**Searching among elemental crystals for a prescribed basal-plane product of resistivity and mean free path**

The question is which of 10 elemental crystals has a basal-plane product of resistivity and mean free path of 5.64 ×10⁻¹⁶ Ω m², to within 0.30 ×10⁻¹⁶ Ω m². The basal-plane product of resistivity and mean free path is calculated for one candidate at a time with VASP at the r2SCAN level.

For each candidate the volume per atom has been computed before, and the results are set out here.

```
candidate  structure  volume per atom (Å³)
Os               hcp                  14.0
Ru               hcp                  13.5
Li              R-3m                  20.7
Mg               hcp                  22.4
Tc               hcp                  14.2
La          P6_3/mmc                  37.4
Ti               hcp                  17.3
Fe               hcp                   9.9
Ag               hcp                  17.4
Sn          I4_1/amd                  27.5
```

For elemental crystals, previous results indicate that the basal-plane product of resistivity and mean free path tends to be larger when the volume per atom is larger. This tendency informs which candidate is tried.

For Ru, the first crystal calculated, the basal-plane product of resistivity and mean free path is 5.19 ×10⁻¹⁶ Ω m². To raise the result, a candidate with a larger volume per atom is needed, and Tc (14.2 Å³) is calculated next, giving 5.63 ×10⁻¹⁶ Ω m². This is the crystal that was looked for, and no further candidates need be examined.